The aim is to find the strain along [110] under uniaxial stress that gives AlAgPtRu2 (I4mm) a density of 12.232 g/cm³, within 0.008 g/cm³. This is worked out with a series of calculations using PBEsol in VASP 6.6.1. Only 0, +1.5, +3 and +4.5 % are available as settings for the runs.

The search opens at +1.5 %, with a result of 12.286 g/cm³. The value so far is too high. Since stretching a crystal usually lowers its density, the next setting to try is +4.5 %, which gives 12.176 g/cm³. A straight line through the last two runs reaches the target at about +3.0 %. The nearest available setting is +3 %, which gives 12.233 g/cm³. That is close enough, and the search ends.